We determine the pressure at which Ti (bcc) attains a density of 4.988 g/cm³ to within 0.040 g/cm³, using r2SCAN in VASP. Calculations are available only at 0, 5, 10 and 20 GPa.

We start at 0 GPa and obtain 4.620 g/cm³. The value obtained so far is too low. It is known that pressure raises the density, so the search moves to 10 GPa and obtains 4.999 g/cm³. The result is close enough to the target of 4.988 g/cm³, so no further runs are needed. An interpolation between runs gives about 9.71 GPa for exactly 4.988 g/cm³.